# Biaxial strain in the (001) plane required for a given density of Ti3SiO8 (C2/m)

The target is a density of 4.145 g/cm³ ± 0.006 g/cm³ for Ti3SiO8 (C2/m). The biaxial strain in the (001) plane is varied, and each setting is evaluated with rigid-ion Morse in LAMMPS 22 Jul 2025. Of all conceivable settings, runs are possible only at -0.8, 0, +0.8 and +1.6 %.

Starting at 0 % gave 4.183 g/cm³. Because stretching a crystal usually lowers its density, a result that is too high indicates on which side the next setting lies. +0.8 % was therefore run, giving 4.146 g/cm³. The target of 4.145 g/cm³ is thereby met within the tolerance, and the search was stopped.